We want to know at what share of Zn replaced by Be the lattice parameter c of Zn2CdHgS4 (P3m1) comes to 12.8723 Å, give or take 0.0200 Å. To find out, we run PET-OMat-S+D3(BJ) in UPET 0.3.1. Calculations are limited to this set: 0, 33.3, 50, 83.3 and 100 %.

The first run, at 0 %, gives 13.1972 Å. The first run, at the outermost setting, gave a value that is too high. With that, the search can only move in one direction. Next comes 50 %, with a result of 13.0113 Å. The linear estimate from the last two runs is about 87 %. At 83.3 %, the nearest available setting, we get 12.9340 Å. The last step went the right way but not far enough, so we go further, to 100 %. That gives 12.8680 Å. This is within the tolerance of the target, so the search stops here. Between the runs, an interpolation puts exactly 12.8723 Å at roughly 98.9 %.